# Finding the biaxial strain in the (010) plane that gives ZrTa2WC4 (Cmmm) a wanted volume per atom

At which biaxial strain in the (010) plane does the volume per atom of ZrTa2WC4 (Cmmm) reach 11.54 Å³, within 0.03 Å³? This is answered with PBE calculations in GPAW 26.7.0. Possible runs are restricted to the settings 0, +1, +2 and +3 %.

A first calculation at 0 % gives 11.37 Å³. So far the result is too low. From physics we know that stretching a crystal usually gives it more volume. Following that, the next run is at +2 %, which gives 11.76 Å³. From the last two results, a straight line meets the target at roughly +0.9 %. The run at +1 %, the closest available, gives 11.56 Å³. This is within the tolerance, so the search stops here.